To find a crystal among 14 crystals of three elements with a longitudinal speed of sound of 6.40 km/s (within 0.20 km/s), I calculated candidates one at a time using PET-OMAD-S in UPET. Below is the mean atomic mass of each candidate, which is known in advance.

| candidate | structure | mean atomic mass (u) |
|---|---|---|
| Ti3VSi4 | Pm | 38.4 |
| Re2SiGe | P2_1 | 118.3 |
| TaNbN2 | P4/mmm | 75.5 |
| Zn5Te2Se3 | R3m | 81.9 |
| RbZnF3 | cubic perovskite | 41.6 |
| ZrSiC2 | P3m1 | 35.8 |
| CdBi2S4 | I-42d | 94.1 |
| Zn4Te3Se | P-4m2 | 90.4 |
| HfTaB4 | Pmmm | 67.1 |
| ScZrRu2 | P4/mmm | 84.6 |
| TaNbSb4 | P2/m | 126.8 |
| YSc6N7 | R-3m | 32.6 |
| Si3GeSn2 | Cm | 65.7 |
| Al2AsP | R3m | 40.0 |

For crystals of three elements, earlier results suggest that a higher mean atomic mass usually comes with a lower longitudinal speed of sound, so the choice follows that trend.

A first run on RbZnF3 yields 5.08 km/s. To bring the value up, YSc6N7 is next, as its mean atomic mass is lower (32.6 u). The result is 9.31 km/s. Drawing a straight line through the last two points, the target sits near a mean atomic mass of 38.8 u. The closest remaining candidate is Ti3VSi4 at 38.4 u, which gives 7.94 km/s. The last two results, joined by a straight line, reach the target at a mean atomic mass of about 44.9 u. So next is Al2AsP, with 40.0 u, giving 6.44 km/s. This one is within tolerance: Al2AsP at 6.44 km/s. That makes four runs in all.